The task: find, among 11 crystals that contain magnesium, a crystal whose bulk modulus is 111.09 GPa, within 4.00 GPa. Each candidate gets its own PET-OMat-S+D3(BJ) calculation in UPET 0.3.1. Earlier calculations give the mean nearest-neighbour distance of each candidate:

| candidate | structure | mean nearest-neighbour distance (Å) |
|---|---|---|
| MgO | rock salt | 2.1057 |
| MgZn2CdSe2S2 | P3m1 | 2.4213 |
| Mg3TeSe2 | I-4m2 | 2.6072 |
| MgSn2I6 | P-31m | 2.9806 |
| Mg4Te2SeS | Pm | 2.5555 |
| MgZnCd2Te4 | P3m1 | 2.7397 |
| MgO | wurtzite | 1.9755 |
| Mg2SiSnN4 | Ama2 | 1.8679 |
| MgZnCd3Te5 | R3m | 2.7548 |
| MgCu2GeTe4 | I-42m | 2.5908 |
| Mg2In2Te2Se3 | P-3m1 | 2.6536 |

For crystals that contain magnesium, earlier results link a larger mean nearest-neighbour distance to a lower bulk modulus in most cases. We let this steer the search. We start with MgSn2I6, whose bulk modulus comes out at 26.74 GPa. That is too low, so we turn to a crystal with a smaller mean nearest-neighbour distance: MgZn2CdSe2S2, with 2.4213 Å. It gives 59.41 GPa. The value is too low. Next comes MgO (wurtzite), whose mean nearest-neighbour distance of 1.9755 Å is smaller, and it gives 113.79 GPa. With this crystal the search is complete after three runs, since it is the one we are looking for.